For SbAs3 (Pm), runs with LDA in CP2K 2026.2 were used to locate the pressure that gives a lattice parameter a of 4.09 Å ± 0.01 Å. The search is restricted to the computed settings, namely 0, 0.5, 1 and 2 GPa.

At 0 GPa, the initial calculation yields 4.13 Å.

As pressure usually shortens the lattice parameters, and the value obtained so far was too high, the search continued with 1 GPa. The result was 4.09 Å.

The search therefore ends, having required two runs in total.